The aim here is to find the share of As replaced by P that gives Al2SbAs (R3m) a lattice parameter b of 4.209 Å, within 0.006 Å. I ran the calculations with PBE in the unnamed code. The available settings are 0, 33.3, 66.7 and 100 %. No runs are possible between or beyond these values.

My first run was at 0 %. It gave 4.226 Å.

Starting from the extreme setting gave a result above the target, so there was only one direction left to go. I moved to 33.3 %, and the result was 4.197 Å. This search ended without a match. 0 % and 33.3 % are next to each other among the available settings, and their results enclose 4.209 Å, yet both fall outside the tolerance. I record 33.3 % as the closest, with 4.197 Å. Interpolating linearly between them puts the target at about 20 %.